### Tuning the volume per atom of GaFe2O4 (Imma) through the biaxial strain in the (100) plane

To find the biaxial strain in the (100) plane at which GaFe2O4 (Imma) attains a volume per atom of 10.313 Å³, within 0.009 Å³, we performed a series of PBEsol calculations with VASP. Since runs are possible only at -1, -0.5, 0, +0.5 and +1 %, the answer is restricted to these values.

At 0 %, the initial run gives 10.273 Å³.

It is known that stretching a crystal usually gives it more volume. As the current result was too low, this pointed to +0.5 % as the next setting, and the run there gave 10.319 Å³.

This value lies within the tolerance, so the search was complete after two runs.